Target: a Fermi velocity of 5.01 ×10⁵ m/s, within 0.10 ×10⁵ m/s, among 11 crystals that contain selenium. Candidates are run one by one with PBE in Elk. Structures were relaxed beforehand with PBEsol. Each candidate's mean atomic mass is known beforehand, as listed below.

| candidate | structure | mean atomic mass (u) |
|---|---|---|
| ZnSe | rock salt | 72.2 |
| NiCuTeSe | R3m | 82.2 |
| CuSbSe2 | R-3m | 85.8 |
| NiSe | wurtzite | 68.8 |
| CdSe | rock salt | 95.7 |
| NiSe | NiAs type | 68.8 |
| GaCuSe2 | P4/mmm | 72.8 |
| LaSe | rock salt | 108.9 |
| LiAuSe | P4/mmm | 94.3 |
| LiAgSe | P4/mmm | 64.6 |
| CoSe | NiAs type | 69.0 |

Among crystals that contain selenium, a higher mean atomic mass has mostly gone with a higher Fermi velocity in earlier results, and the choice follows this.

NiSe (wurtzite) is run first and yields 3.62 ×10⁵ m/s.

Below the target. A higher mean atomic mass is tried with NiCuTeSe (82.2 u), which gives 5.50 ×10⁵ m/s.

Too high. Next comes GaCuSe2, with a lower mean atomic mass of 72.8 u, giving 7.54 ×10⁵ m/s.

The result for GaCuSe2 moved away from the target, against the rule of thumb. Mean atomic mass is not all that counts. The search goes on. Since the value is too high, the next candidate is CoSe, whose mean atomic mass is lower (69.0 u). Result: 3.16 ×10⁵ m/s.

On a straight line through the last two points, the target lies near a mean atomic mass of 70.6 u. ZnSe (72.2 u) is nearest and yields 5.03 ×10⁵ m/s.

With this result the search is complete: this crystal meets 5.01 ×10⁵ m/s.